The target is a volume per atom of 35.7 Å³, within 0.6 Å³, and the candidates are 9 crystals that contain bromine. Calculations with SevenNet-l3i5 in SevenNet 0.13.0 are run for one candidate after another.

The search is guided by the mean atomic mass, which is known for each candidate and listed here.

| candidate | structure | mean atomic mass (u) |
|---|---|---|
| Cs2AuPBr6 | P4/mmm | 97.3 |
| RbPbBr3 | cubic perovskite | 106.5 |
| Cs3BiSbBr9 | P3m1 | 103.5 |
| Ag2IBr | C2/m | 105.6 |
| Cs2SnPbBr6 | I4/mmm | 107.1 |
| KTlBr2 | P-3m1 | 100.8 |
| ZnBe2Br6 | C222 | 62.5 |
| RbK2Ti3P3Br6 | P-62m | 58.6 |
| LiBr | rock salt | 43.4 |

Among crystals that contain bromine, a higher mean atomic mass has mostly gone with a larger volume per atom in earlier results. This trend guides the choice of candidates.

For the first candidate, RbK2Ti3P3Br6, the calculation gives 29.8 Å³. The last result falls short of the target, so ZnBe2Br6 is calculated next, with a higher mean atomic mass of 62.5 u. It gives 35.6 Å³. The target of 35.7 Å³ is met by ZnBe2Br6, with a calculated value of 35.6 Å³.